## Screening films with (11-20) faces by ionisation energy

The aim is to find which of 13 films with (11-20) faces has an ionisation energy of 6.6 eV to within 0.1 eV. Candidates are taken one at a time and calculated with HSE06@PBE in GPAW 26.7.0. Structural relaxation was done beforehand with PBEsol. We start from results that are already available. Earlier calculations give the following values of band gap for the candidates.

```
candidate	crystal structure	film	band gap (eV)
CdSe(11-20)	wurtzite	4.3 Å	2.97
MgO(11-20)	P6_3/mmc	5.2 Å	4.55
LiInS2(11-20)	R3m	5.6 Å	3.20
Al3SbAs2(11-20)	P3m1	10.3 Å	1.10
La2O3(11-20)	P-3m1	3.9 Å	4.06
LiNbO3(11-20)	R-3	10.4 Å	5.68
Al2SbP(11-20)	P3m1	12.3 Å	1.40
Si5Ge(11-20)	P3m1	3.9 Å, H-capped	2.84
ZnSiN2(11-20)	P3m1	7.6 Å	2.53
Zn5Cd3Sn2O10(11-20)	–	8 Å, Sn at the surface	2.18
ZnS(11-20)	wurtzite	7.6 Å	3.94
CdZnS2(11-20)	P3m1	5.9 Å	3.33
Al2CS(11-20)	P3m1	3.4 Å	2.73
```

Earlier results suggest a useful rule for films with (11-20) faces: those with a larger band gap mostly have a higher ionisation energy. The search followed this rule.

The search begins with ZnSiN2(11-20). Its ionisation energy is 6.2 eV.

The last result falls short, so we go to LiInS2(11-20), where the band gap is larger (3.20 eV). The calculation gives 6.6 eV.

This crystal is the one the search was after. Finding it took two runs in total.